Question: which of 9 films that contain nitrogen has an electron affinity of 1.25 eV, within 0.10 eV? Method: WC in Quantum ESPRESSO, one candidate per run. Before these calculations, each structure had been relaxed with PBEsol.

Below is the band gap for every candidate. These values were calculated earlier.

| candidate | crystal structure | film | band gap (eV) |
|---|---|---|---|
| GaIn3N4(010) | Cm | 8.6 Å | 0.573 |
| GaAlN2(110) | – | 8 Å, Al at the surface | 0.979 |
| ScAlN2(11-20) | P3m1 | 10.0 Å | 2.238 |
| In2PN(11-20) | P3m1 | 9.5 Å | 0.314 |
| La2Si3N4O3(100) | P-42_1m | 7.8 Å | 1.717 |
| Sc4AlN5(110) | C2/m | 8.8 Å | 0.691 |
| BN(10-10) | wurtzite | 6.6 Å | 4.520 |
| AlN(110) | zinc blende | 9.3 Å | 2.597 |
| SiGeN2O(010) | Cm | 8.9 Å | 1.956 |

Earlier results for films that contain nitrogen show that a larger band gap mostly goes with a smaller electron affinity. This guides the choice of candidates.

The search starts with GaAlN2(110). The result is 3.42 eV. The result is above the target. The next candidate should have a larger band gap. AlN(110), at 2.597 eV, gives 3.13 eV. Above the target. The search turns to BN(10-10), whose band gap is 4.520 eV, a larger value. Its result is 1.26 eV. The crystal meets the target. No further candidates are needed.